Matching a target shear modulus within crystals that contain gallium

The question is which of 15 crystals that contain gallium has a shear modulus of 17.7 GPa, within 3.0 GPa. The shear modulus is calculated with MACE-MPA-0 in MACE 0.3.16, one candidate at a time.

Earlier calculations give the volume per atom of each candidate, as listed in the table below.

| candidate | structure | volume per atom (Å³) |
|---|---|---|
| V3Ga2Fe3C2 | P-4m2 | 11.5 |
| GaIn2AsP2 | P3m1 | 25.7 |
| AlGaIn4N6 | Cm | 14.2 |
| AlGa2SbN2 | Cm | 18.0 |
| MnGaFeBi | Pmn2_1 | 17.4 |
| AlGa2As2N | Pm | 18.8 |
| AlGaHg2O4 | P-3m1 | 13.2 |
| Sc3Al3Ga5BN12 | P31m | 11.5 |
| GaRu | CsCl type | 14.0 |
| AlGaIn2Sb2As2 | Fmm2 | 29.6 |
| Ga5SbP4 | Imm2 | 22.4 |
| Ga4SbAsP2 | Cm | 23.6 |
| GaIn2Tl2Sb5 | Imm2 | 35.5 |
| GaIn3As4 | P3m1 | 28.4 |
| Mn2GaPt | Pmmm | 14.3 |

The choice is guided by earlier results for crystals that contain gallium, in which the shear modulus mostly falls as the volume per atom rises. The crystal AlGaIn4N6 comes first, and its shear modulus turns out to be 63.9 GPa. That is too high, so a crystal with a larger volume per atom is chosen next: GaIn3As4, whose volume per atom is 28.4 Å³. It gives 23.6 GPa. A straight line through the last two results puts the target at a volume per atom of about 30.5 Å³. Of the candidates left, AlGaIn2Sb2As2 comes nearest, at 29.6 Å³, and gives 22.3 GPa. To bring the result down, a crystal with a larger volume per atom is needed, and GaIn2Tl2Sb5, with a volume per atom of 35.5 Å³, gives 15.8 GPa. The value is close enough to the target of 17.7 GPa, so the search ends with this crystal.